At which biaxial strain in the (001) plane does the Fermi velocity of PtRu (P4/mmm) come to 5.046 ×10⁵ m/s, within 0.010 ×10⁵ m/s? The search answers this with rSCAN calculations in Quantum ESPRESSO 7.5. Atomic positions and cells were relaxed beforehand with r2SCAN. Calculations are available only at -1.6, -0.8, 0, +0.8 and +1.6 %.

At 0 %, the first run gives 4.923 ×10⁵ m/s. The target is higher than this. To learn which way to go, a second run is made at −0.8 %. It yields 4.992 ×10⁵ m/s.

The last two runs define a straight line. It meets the target at about −1.43 %. The next run is at −1.6 %, the nearest available setting, and gives 5.048 ×10⁵ m/s. The result matches the target of 5.046 ×10⁵ m/s within the tolerance. No further run is needed.